**Screening crystals that contain bismuth to match a target formation energy**

Which of 13 crystals that contain bismuth had a formation energy of -1.26 eV/atom, within 0.07 eV/atom? To find out, we calculated the formation energy of one candidate at a time, using PBE in CP2K.

The following table shows the volume per atom for each candidate, taken from earlier calculations.

```
candidate            volume per atom (Å³)
Cs4TaBiCl12 (P-3m1)                 37.97
Ca2TaBiO6 (P4/mmm)                  15.33
Ga2In2BiP3 (Cm)                     26.58
Bi2SO2 (I4/mmm)                     18.58
ScBiSeO2 (Cmcm)                     17.72
AgMo2BiO8 (I-4)                     14.10
Y2GaSn2Bi (Amm2)                    27.21
AlGa3Bi2As2 (Cm)                    28.43
SnBi2Se2S (Imm2)                    27.89
Na2BiSbSeS3 (Imm2)                  24.33
KBiO2 (R-3m)                        18.18
TiAlRuBiO6 (R3)                     11.55
In2BiP (P3m1)                       33.07
```

From earlier results we knew that, for crystals that contain bismuth, the formation energy mostly rose with the volume per atom. So when we needed a higher formation energy, we looked at candidates with a larger volume per atom. Our first calculation was for AlGa3Bi2As2, which gave -0.13 eV/atom. The result was above the target. We therefore picked KBiO2, with a smaller volume per atom of 18.18 Å³, and got -1.29 eV/atom. The value lay within the tolerance, so this crystal was the one, and the search was complete after two runs.